## A hunt through crystals of three elements for a target effective hole mass

Which of 10 crystals of three elements has an effective hole mass of 0.50 mₑ, within 0.06 mₑ? To find out, we calculate the effective hole mass with HSE06 in VASP, one candidate at a time. Previous calculations provide a starting point: the minimum direct gap of each candidate, shown here.

| candidate | minimum direct gap (eV) |
|---|---|
| MgCdS2 (P3m1) | 3.0 |
| ZnSiN2 (Pna2_1) | 5.2 |
| AlInP2 (P3m1) | 2.5 |
| InAlSb2 (P3m1) | 1.1 |
| MgGeSb2 (I-42d) | 0.9 |
| Ca2SiO4 (I4/mmm) | 7.0 |
| SrBi2O6 (P-31m) | 3.0 |
| Li3BiO4 (I-42m) | 3.1 |
| CsNa2Sb (Heusler) | 1.3 |
| ScCuSe2 (I-42d) | 2.4 |

Earlier results for crystals of three elements offer a useful guide: those with a larger minimum direct gap mostly have a larger effective hole mass as well.

The search begins with ScCuSe2, giving 1.59 mₑ. The value lies above the target. A crystal with a smaller minimum direct gap should help, so MgGeSb2 (0.9 eV) is next, giving 0.14 mₑ. The last two results, joined by a straight line, reach the target at a minimum direct gap of about 1.3 eV. Among the remaining crystals, CsNa2Sb is nearest with 1.3 eV, giving 0.25 mₑ. The trail ends here without a match. The pattern in the data points to a minimum direct gap somewhere between 1.3 eV and 2.4 eV, but no candidate that is still untested lies in that range. Of the crystals we did try, CsNa2Sb came nearest, with 0.25 mₑ.